Target lattice parameter c for Al2Cu (I4/mcm): a search over pressure

This workflow looks for the pressure that brings the lattice parameter c of Al2Cu (I4/mcm) to 4.899 Å, allowing a deviation of 0.003 Å, and answers the question with EAM calculations in LAMMPS 22 Jul 2025. Runs are possible only at the following settings: 0, 1.5, 3 and 6 GPa.

A first calculation at 0 GPa yields 4.914 Å. It is known that pressure usually shortens the lattice parameters. With the value so far too high, the workflow continues on the side this indicates and calculates 3 GPa, which yields 4.887 Å.

The linear estimate from the last two runs is about 1.7 GPa. Taking the nearest available setting, 1.5 GPa, the calculation gives 4.900 Å. Since the result falls inside the tolerance, the search is complete after three runs.